The uniaxial stress of SrCuTeF (P4/nmm) depends on the strain along [100] under uniaxial stress. We look for the strain along [100] under uniaxial stress that gives 1.062 GPa, within 0.200 GPa. For this we run PBEsol calculations in the unnamed plane-wave code. Only a fixed set of settings is available. These are -2.4, -1.2, +1.2 and +2.4 %.

We begin with -2.4 %. This gives -2.151 GPa. The result so far is too low. We know that more stretching needs more tensile stress. So the next run uses -1.2 %. It gives -1.056 GPa. A linear estimate from the last two runs points to about +1.1 %. We take the nearest setting, +1.2 %. The result is 1.014 GPa. The run at +1.2 % gives 1.014 GPa. That is close enough to 1.062 GPa. We needed three runs in total.